# Biaxial strain in the (010) plane as a control on the mean nearest-neighbour distance of SrHfNi4Si4 (C2/m)

At which biaxial strain in the (010) plane does the mean nearest-neighbour distance of SrHfNi4Si4 (C2/m) come to 2.442 Å, within 0.003 Å? Calculations with MACE-MPA-0 in MACE are used to answer this. Runs are possible at -3, -1.5, 0, +1.5 and +3 % only, so the answer has to be one of these settings.

At 0 %, the first run yields 2.418 Å. It is known that stretching a crystal usually moves its atoms apart. With the current value too low, this points to +3 %, and the result there is 2.440 Å. Here the target of 2.442 Å is met within the tolerance, after two runs in total.